Using HSE06@PBE in GPAW, we look for the strain along [0001] under uniaxial stress that brings the minimum direct gap of CaBe2As2 (P-3m1) to 2.42 eV, with a tolerance of 0.03 eV. The structures used here come from an earlier relaxation with r2SCAN. The available settings are limited to -2, -1, 0, +1 and +2 %.

The first calculation is done at 0 %. It comes out at 2.26 eV. That is too low, and a single run doesn't tell us which way to go, so a second run is made at -2 %. It gives 2.54 eV. A linear estimate from the last two runs points to about -1.1 %. The nearest setting we can use is -1 %, and it gives 2.40 eV. This is close enough to the target, and no further runs are needed.